Target maximum zone-centre phonon frequency without LO shift: 288 cm⁻¹, within 30 cm⁻¹. Candidates: 13 crystals of three elements. Calculated one by one, PET-OMAD-S, UPET 0.3.1. Mean atomic mass for all candidates, known beforehand:

| candidate | mean atomic mass (u) |
|---|---|
| Li2CuAs (P6_3/mmc) | 38.1 |
| GaInSe2 (P4/mmm) | 85.6 |
| GaIn3Te4 (I422) | 115.6 |
| Al2PN (Pmn2_1) | 24.7 |
| Ti2SiGe (P2/m) | 49.1 |
| La2CrO6 (I-42m) | 47.3 |
| Nb4As3P (Cm) | 78.4 |
| GaMo6P (Pm-3) | 84.5 |
| WSiS5 (I4mm) | 53.2 |
| LiMgSn (half-Heusler) | 50.0 |
| Cs2PtC2 (P-3m1) | 97.0 |
| Al4CuPt (R-3m) | 61.1 |
| Ag3RhSn4 (P2/m) | 112.7 |

For crystals of three elements, a higher mean atomic mass mostly goes with a lower maximum zone-centre phonon frequency without LO shift. That is from earlier results. We use it to pick the next candidate.

Started with Ti2SiGe. Got 358 cm⁻¹. The value is too high. With a higher mean atomic mass of 53.2 u, WSiS5 is next and gives 500 cm⁻¹. WSiS5 breaks the trend. Cannot rely on mean atomic mass alone. Search goes on. Over target, so higher mean atomic mass next. Candidate Al4CuPt, mean atomic mass 61.1 u. Result: 292 cm⁻¹. So this crystal meets the target of 288 cm⁻¹. Search finished after three runs.